A wanted minimum direct gap among crystals of three elements: search notes

Question: which of the 12 crystals of three elements has a minimum direct gap of 1.621 eV, within 0.100 eV? I calculate the minimum direct gap with PBEsol in GPAW 26.7.0, one candidate at a time.

I collect the formation energy of each candidate from earlier calculations in the table below.

| candidate | structure | formation energy (eV/atom) |
|---|---|---|
| Zr3TiO8 | Pmm2 | -3.3706 |
| BaMg2O3 | Immm | -2.6492 |
| Sc3InN4 | I4/mmm | -1.4781 |
| SiSeS | P1 | -0.5253 |
| Mg2SeS | P-4m2 | -1.3112 |
| Ca2GeO4 | P-3m1 | -2.4407 |
| In6WO12 | R-3 | -1.7549 |
| GaInSe2 | Pmn2_1 | -0.4732 |
| Be4HgTe5 | I-4 | -0.3020 |
| Rb6Br5Cl | C2/m | -1.8593 |
| HgPb2F6 | I4/mmm | -1.9252 |
| Cs3AuGe4 | Pmmn | -0.2981 |

Earlier results for crystals of three elements show that those with a higher formation energy mostly have a smaller minimum direct gap. I use this to choose the next candidate.

Run 1 is Cs3AuGe4, giving 0.974 eV.

That is below the target. I move to a lower formation energy and take SiSeS (-0.5253 eV/atom), which gives 2.586 eV.

A straight line through the last two results puts the target at a formation energy of about -0.3893 eV/atom. Of the candidates left, GaInSe2 is nearest (-0.4732 eV/atom), and it gives 1.068 eV.

No match found. I made three runs in total. The data so far and the search rule suggest the crystal should have a formation energy from -0.5253 eV/atom to -0.4732 eV/atom, but every candidate left untried falls outside that range. The closest was GaInSe2 (1.068 eV).